# Search over pressure for a target lattice parameter a in Ni2AsP (C2/m)

This section describes a search for the pressure that brings the lattice parameter a of Ni2AsP (C2/m) to 11.472 Å, within a tolerance of 0.009 Å. All runs used PBEsol in SIESTA 5.4.2. Only the settings 0, 2, 4, 6 and 8 GPa are accessible in these calculations.

A first run at 0 GPa gives 11.564 Å.

At this point the value is too high. It is known that pressure usually shortens the lattice parameters. Following this, we chose 2 GPa, which gives 11.518 Å.

The linear estimate based on the last two runs is about 4.0 GPa. At 4 GPa, the nearest setting available, the result is 11.475 Å.

This is within the tolerance of the target, and the search ends here.